I want the share of Sb replaced by N that brings the volume per atom of AlSb (zinc blende) to 29.297 Å³, within 1.000 Å³, and I find it through PET-MAD-S 1.6 calculations in UPET 0.3.1. Only the following settings can be used for a run: 0, 33.3, 66.7 and 100 %.

My first run is at 33.3 % and gives 21.061 Å³.
The value is below the target. With a single run I cannot tell which direction raises it, so I try 0 % next and get 29.575 Å³.
That is within the tolerance, so the search stops here.